The band gap of ZnSiO3 (R32) depends on the biaxial strain in the (0001) plane. We look for the biaxial strain in the (0001) plane at which it equals 4.147 eV, within 0.010 eV. All runs use r2SCAN in VASP. The calculations are limited to the settings -1.5, -1, -0.5 and 0 %.

At 0 %, the calculation gives 4.015 eV. A first result below the target at the outermost setting leaves only one direction open. The search therefore turns to -1 % and finds 4.146 eV. This lies within the tolerance, so we are done.